**GaB4N5 (R3m): setting the volume per atom by biaxial strain in the (10-10) plane**

We look for the biaxial strain in the (10-10) plane that gives GaB4N5 (R3m) a volume per atom of 7.10 Å³, to within 0.02 Å³. Each run is a PBEsol calculation in VASP 6.6.1. For this search, the available settings are -1, 0, +1 and +2 %. Values in between cannot be calculated.

First try: 0 %. This gives 6.87 Å³.
Our value is too low. Because stretching a crystal usually gives it more volume, the search moves toward +1 %. That run gives 6.98 Å³.
The linear estimate from the last two runs is +2.1 %. Nearest to that is +2 %, which gives 7.10 Å³.
Close enough. The target of 7.10 Å³ is reached, and the search ends after three runs.